We have 11 indium-doped crystals. We want one with a maximum gap near the Fermi level of 1.190 eV, give or take 0.090 eV. Each candidate is calculated in turn, using PBEsol in the unnamed code. The table below lists the change in volume per atom for each candidate. These values come from earlier calculations.

\begin{tabular}{lrrr}
\hline
candidate & crystal structure & defect & change in volume (\%) \\
\hline
Cd2HgS3 & Imm2 & In-doped, −0.75\% biaxial strain in the (001) plane, cell of 30 atoms & 0.9 \\
MgZn2Te3 & Imm2 & In-doped, cell of 30 atoms & 2.7 \\
Zn2Ge2As3P & C2 & In-doped, cell of 32 atoms & 1.2 \\
ZnGeP2 & I-42d & In-doped, cell of 40 atoms & 1.6 \\
Si3GeSn2N8 & Pm & In-doped, cell of 28 atoms & 0.0 \\
PbTiO3 & P4mm & In-doped, cell of 30 atoms & 1.1 \\
Ag2GeS3 & Cmc2\_1 & In-doped, cell of 36 atoms & 1.1 \\
Mg3ZnO4 & Pm-3m & In-doped, cell of 32 atoms & 4.3 \\
ZnCd3HgTe5 & Cm & In-doped, cell of 30 atoms & 1.2 \\
Mg5Zn2O7 & C2/m & In-doped, cell of 42 atoms & 3.1 \\
MgF2 & P4\_2/mnm & In-doped, cell of 24 atoms & 6.7 \\
\hline
\end{tabular}

We can use a trend seen in indium-doped crystals. Those with a larger change in volume per atom mostly have a larger maximum gap near the Fermi level.

1. We begin with In-doped Cd2HgS3. Its calculated maximum gap near the Fermi level is 0.352 eV.
2. With the result below the target, the search moved to In-doped MgZn2Te3, whose change in volume per atom is larger at 2.7 %, and obtained 1.218 eV.

That is our crystal. In total we made two runs.